# Adjusting strain along [0001] under uniaxial stress to reach a target density in InP (wurtzite)

For InP (wurtzite), the strain along [0001] under uniaxial stress is sought at which the density equals 4.51 g/cm³ to within 0.01 g/cm³. The density is calculated with GFN1-xTB using tblite. Only the settings 0, +1.5, +3 and +4.5 % were available for the calculations.

A first calculation was made at +3 %. It gave 4.47 g/cm³.

Since the value so far is too low and stretching a crystal usually lowers its density, the search continued with 0 %. This run gave 4.53 g/cm³.

A straight line through the last two runs reaches the target at about +1.0 %. The nearest available setting, +1.5 %, gave 4.50 g/cm³.

This result falls within the accepted tolerance around the target of 4.51 g/cm³. No further setting was tested.

The table below records each of these runs in the sequence in which it was performed.

```
strain (%)	density (g/cm³)
3	4.47
0	4.53
1.5	4.50
```